Search for CuPN2 (I-42d): at what share of P replaced by Mo is the lattice parameter c equal to 7.870 Å, within 0.020 Å? Each run is an r2SCAN calculation in the unnamed code. Runs are available only at 0, 6.25, 10 and 25 %.

Starting at 10 % gives 7.915 Å. This is above the target. To find the direction, a second run is made at 0 %. It gives 7.692 Å.

A straight line through the last two runs reaches the target at about 8.0 %. The nearest setting available is 6.25 %. It gives 7.824 Å. Neither 6.25 % nor 10 % gives a result within the tolerance, though 7.870 Å lies between the two. The best available is 10 %, which gives 7.915 Å. Interpolating linearly gives about 8.1 % for the target.

For reference, the table repeats all runs in the order they were carried out.

```
share replaced (%)  c (Å)
10                  7.915
0                   7.692
6.25                7.824
```